Using the biaxial strain in the (110) plane to reach a given volume per atom for GaIn3Se4 (I422)

Using VASP with PBEsol, we search for the biaxial strain in the (110) plane at which the volume per atom of GaIn3Se4 (I422) equals 24.63 Å³ within 0.08 Å³. The set of available settings is limited to -2.4, -1.2, 0, +1.2 and +2.4 %.

The first run, at 0 %, gives 25.37 Å³. Our value is too high. It is known that stretching a crystal usually gives it more volume, so the search continues with −1.2 %. This gives 24.97 Å³. A straight line through the last two runs reaches the target at about −2.2 %. The nearest available setting is −2.4 %, which gives 24.59 Å³. The target of 24.63 Å³ is met within the tolerance, and the search ends here.

For reference, all of the runs are collected in the following table in the order they were made.

| strain (%) | volume per atom (Å³) |
|---|---|
| 0 | 25.37 |
| −1.2 | 24.97 |
| −2.4 | 24.59 |